The question was which of 10 crystals that contain carbon had a shear modulus of 64.91 GPa, within 4.00 GPa. I calculated the shear modulus for one candidate at a time with SevenNet-0 in SevenNet.

I started from the volume per atom values that earlier calculations had produced for the candidates:

| candidate | volume per atom (Å³) |
|---|---|
| TaNbCN (Pmm2) | 11.4 |
| Zr5C2N3 (C2/m) | 12.7 |
| TiTaC2 (P4/mmm) | 10.8 |
| GeSnCO (R3m) | 15.5 |
| Ti6TaVC4 (Cm) | 13.1 |
| Zr2GaC (P6_3/mmc) | 17.4 |
| Al3InC2O2 (P3m1) | 12.8 |
| Zr4Hf2P5C (P3m1) | 17.4 |
| Co3PbC (Pm-3m) | 11.9 |
| Ta2VCN2 (P3m1) | 10.6 |

I relied on a trend seen in earlier results for crystals that contain carbon: a larger volume per atom mostly came with a lower shear modulus.

My first pick was TaNbCN, with a result of 124.82 GPa.

The result was above the target, so the next candidate needed a larger volume per atom. I chose GeSnCO (15.5 Å³), which gave 19.53 GPa.

The last two points, on a straight line, pointed to a volume per atom of about 13.7 Å³. Among the remaining crystals, Ti6TaVC4 with 13.1 Å³ was closest. It gave 66.96 GPa.

After three runs, Ti6TaVC4 gave 66.96 GPa, which was within tolerance.